The biaxial strain in the (110) plane is sought at which NaLaHf2O6 (I-42m) has a density of 7.649 g/cm³, to within 0.020 g/cm³. The density is calculated with r2SCAN using VASP. Runs can be performed at -2, -1, 0, +1 and +2 %, and at no other setting.

A first calculation at 0 % gives 7.753 g/cm³. It is known that stretching a crystal usually lowers its density. As the value was too high, the search moved to +2 %, and the result was 7.535 g/cm³.

The linear estimate from the last two runs is about +1.0 %. The run is made at +1 %, the nearest available setting, and gives 7.643 g/cm³. The result agrees with the target of 7.649 g/cm³ within the tolerance, so no further runs were made.